To find at which strain along [0001] under uniaxial stress the minimum direct gap of SiGe (R-3m) comes to 1.011 eV, within 0.004 eV, we ran calculations with revPBE in Quantum ESPRESSO. Before these calculations, the structures were relaxed with LDA. The available settings are limited to 0, +0.5, +1 and +1.5 %, and no runs are possible between or beyond them.

The search begins at 0 %. The result is 0.986 eV. The starting setting sat at the edge of what is available, and the value it produced is too low. That leaves only settings on one side. Running +0.5 % next gives 1.014 eV. The value falls within the tolerance of the target, which completes the search in two runs.